The task is to find, among 16 crystals that contain gallium, a crystal with a maximum zone-centre phonon frequency without LO shift of 214.13 cm⁻¹, within 30.00 cm⁻¹. Candidates are calculated one after another with SevenNet-0 in SevenNet.

The following table gives the volume per atom of the candidates, as obtained in earlier calculations.

| candidate | volume per atom (Å³) |
|---|---|
| Ga3InSb2As2 (Cmm2) | 28.3 |
| AlGa5As5P (P3m1) | 23.2 |
| AlGaInN3 (P3m1) | 12.8 |
| GaSb (zinc blende) | 30.0 |
| GaCuSe2 (I-42d) | 22.6 |
| YScGa2N4 (Cm) | 11.7 |
| AlGa3As2P2 (Cm) | 22.2 |
| Lu2GaPt8Sb (R3m) | 18.4 |
| CeGa2PbO6 (R32) | 12.1 |
| Zn2AlGa3O8 (R-3m) | 10.5 |
| Zr2GaTlO6 (Amm2) | 15.0 |
| Ga2In3P5 (R3m) | 24.2 |
| GaInCdO4 (R3m) | 13.3 |
| LaGa2BiO6 (P4/mmm) | 12.0 |
| Ga3Sb2P (I-4m2) | 26.4 |
| Al2Ga3BN6 (Cm) | 10.3 |

Earlier results for crystals that contain gallium show that those with a larger volume per atom mostly have a lower maximum zone-centre phonon frequency without LO shift. This guides the choice of the next candidate.

1. The search opens with GaInCdO4. Its maximum zone-centre phonon frequency without LO shift is 560.26 cm⁻¹.
2. Since the value lies above the target, AlGa5As5P follows, with its larger volume per atom of 23.2 Å³. It yields 333.43 cm⁻¹.
3. According to a straight line through the last two points, the target lies at a volume per atom of about 28.4 Å³. The remaining candidate closest to this is Ga3InSb2As2 (28.3 Å³), giving 195.47 cm⁻¹.

This agrees with the target of 214.13 cm⁻¹ within the tolerance, which identifies the crystal sought after three runs.